Question: at which thickness of a film with (001) faces does Cs2Se (Pnma) reach a minimum direct gap of 2.114 eV, to within 0.006 eV? The answer comes from r2SCAN calculations run in VASP. Keep in mind that results exist only at 5.3, 10.7, 16 and 21.4 Å.

The first run, at 5.3 Å, gives 1.671 eV. At the end of the range, the first run gave a value that is too low. That leaves settings on one side only. Next is 16 Å, which gives 2.118 eV. This lands within the tolerance around the target of 2.114 eV, so no further runs are needed.